Using BEEF-vdW in VASP, I searched for the share of Se replaced by S at which PbSe2 (I4/mcm) has a mean nearest-neighbour distance of 2.5417 Å, within 0.0100 Å. I can only run the calculation at the following settings: 0, 25, 50, 75 and 100 %.

I started at 0 %, which gives 2.6951 Å.

My first run used a setting at one end of the range, and its value came out too high. That leaves only the settings on one side, so I ran 25 % next. It gives 2.6228 Å.

Taking the last two runs and joining them by a straight line gives about 53 % for the target. Running 50 %, the closest available, gives 2.5445 Å.

The result meets the target of 2.5417 Å within the tolerance, so the search ends after three runs.